### The Young's modulus of crystals of space group Pm that contain sulfur and a search for a set value

There are 10 crystals of space group Pm that contain sulfur to choose from. We want one with a Young's modulus of 52.88 GPa, give or take 1.00 GPa. We calculate one candidate at a time with PET-MAD-S 1.6+D3(BJ) in UPET 0.3.1.

For each candidate, the mean nearest-neighbour distance is already known from earlier calculations. The table shows these values.

\begin{tabular}{lr}
\hline
candidate & mean nearest-neighbour distance (Å) \\
\hline
Ga4In4Se7S & 2.504 \\
Mg3CdSe2S2 & 2.490 \\
In4Te2SeS & 2.701 \\
In4SeS3 & 2.539 \\
Sb4Te2SeS3 & 2.675 \\
Zr3SnSe6S2 & 2.625 \\
Mo4TeSe2S5 & 2.450 \\
Mg7CdTe2Se2S4 & 2.505 \\
Ba7SrZn4S12 & 2.605 \\
PtSnSe2S2 & 2.474 \\
\hline
\end{tabular}

I used a trend from earlier results for crystals of space group Pm that contain sulfur. In these, a larger mean nearest-neighbour distance mostly comes with a lower Young's modulus.

We start with PtSnSe2S2. The result is 65.58 GPa. This is too high. So we pick a crystal with a larger mean nearest-neighbour distance: In4SeS3, with 2.539 Å. It gives 52.52 GPa. This is within the tolerance. So this crystal is the one, found after two runs.